This search goes through 12 sheets that contain bromine until one reaches an electron affinity of 4.11 eV within 0.06 eV. Calculations use LDA in GPAW, one candidate at a time. All calculations start from structures relaxed with PBE+D3(BJ). The table lists the band gap of each candidate, taken from earlier calculations.

```
candidate          form  band gap (eV)
BiBr3      single layer           2.84
AgSbBr4        2 layers           1.26
NbIBrO     single layer           0.69
Nb3Br8         2 layers           0.23
GaAgBr4    single layer           1.28
NbInP2Br2  single layer           0.36
AuBr           5 layers           1.39
PtPBr          3 layers           0.45
MgZnBr4        3 layers           3.32
YBr3           2 layers           3.59
NiBr2          2 layers           0.33
InBr3          2 layers           2.47
```

The choice of candidate follows a trend seen in earlier results for sheets that contain bromine: a larger band gap mostly comes with a smaller electron affinity.

We start with Nb3Br8. Its electron affinity comes out as 4.53 eV. The result is above the target. We move to a larger band gap and try AgSbBr4 (1.26 eV), which gives 4.98 eV. This runs against the rule of thumb. The result for AgSbBr4 lies further from the target, so the band gap does not tell the whole story. Since the value is too high, we choose MgZnBr4, whose band gap is larger at 3.32 eV. The result is 4.07 eV. It is the crystal that was looked for, found after three runs.